Goal: which of 15 films that contain selenium has an ionisation energy of 5.54 eV, within 0.06 eV? Ionisation energy calculated one candidate at a time, with HSE03 in VASP 6.6.1. Before these runs, all structures were relaxed with PBEsol.

Below is the band gap for every candidate, taken from earlier calculations.

| candidate | crystal structure | film | band gap (eV) |
|---|---|---|---|
| SnSe(110) | rock salt | 8.4 Å | 1.0 |
| Be3CdSeS3(11-20) | R3m | 7.2 Å | 3.1 |
| Pb4SeS3(11-20) | R-3m | 10.5 Å | 0.3 |
| Zn5TeSe2S2(100) | Imm2 | 6.0 Å | 2.1 |
| ZnHgSe2(11-20) | P3m1 | 8.3 Å | 1.9 |
| Te2Se(100) | C2 | 14.4 Å | 0.8 |
| Hg3Te2Se(100) | I-4m2 | 4.5 Å | 1.6 |
| CdHgSeS(11-20) | R3m | 8.5 Å | 1.7 |
| Sn2SeS(110) | – | 8 Å, S at the surface | 1.0 |
| CdPbSeS(11-20) | R3m | 8.2 Å | 1.8 |
| Zn3BeSeS3(11-20) | P3m1 | 7.5 Å | 3.6 |
| Zn3CdHgSe5(100) | Imm2 | 8.2 Å | 1.9 |
| Pb3SeS2(10-10) | P-3m1 | 7.3 Å | 1.4 |
| Ge2SnSe2S(11-20) | P3m1 | 7.9 Å | 1.1 |
| PbSe(001) | rock salt | 9.2 Å | 1.1 |

Among films that contain selenium, earlier results link a larger band gap to a higher ionisation energy in most cases. The choice follows this.

First candidate: Pb3SeS2(10-10). Ionisation energy: 5.39 eV. Too low a result points to a larger band gap, and Hg3Te2Se(100), at 1.6 eV, is calculated next, yielding 5.36 eV. Hg3Te2Se(100) breaks the trend. Cannot rely on band gap alone. Search goes on. Under target, so larger band gap next. Candidate CdPbSeS(11-20), band gap 1.8 eV. Result: 5.20 eV. Wrong direction with CdPbSeS(11-20), despite its band gap. Keep searching. Under target, so larger band gap next. Candidate Zn5TeSe2S2(100), band gap 2.1 eV. Result: 5.57 eV. This is the crystal we were looking for. The search ends.